We search 12 crystals of space group Cm for an effective electron mass of 1.32 mₑ, allowing 0.05 mₑ either way. One candidate at a time, the effective electron mass is calculated with r2SCAN in the unnamed code. The table below gives the band gap for each candidate, taken from earlier calculations.

| candidate | band gap (eV) |
|---|---|
| YAlGaN3 | 2.7 |
| Zn2TeSe | 1.6 |
| La5YO9 | 4.3 |
| AlGa2Cd3Sb3Te3 | 0.6 |
| Zn2PbTe2Se | 0.7 |
| AlGaSb4N6 | 1.3 |
| Zn3CdTe2SeS | 1.2 |
| Zn4Cd2TeSe2S3 | 0.9 |
| MgInAgSe3 | 0.7 |
| Ga5As4P | 1.2 |
| ZrSiGeN4 | 0.6 |
| TaVMoO8 | 1.4 |

When choosing among crystals of space group Cm, it helps that a larger band gap has mostly gone with a larger effective electron mass in earlier results for such crystals. We let this guide the search.

The search opens with AlGaSb4N6, whose calculated effective electron mass is 1.06 mₑ. Too low. The next candidate should have a larger band gap, so we pick Zn2TeSe, with 1.6 eV, and get 0.12 mₑ. With Zn2TeSe we ended up further from the target, contrary to the rule of thumb. Clearly band gap does not decide everything, and we continue. We are too low, which points to a crystal with a larger band gap. With 4.3 eV, La5YO9 fits, and it gives 1.33 mₑ. So this crystal is the one we were searching for, and we can stop here.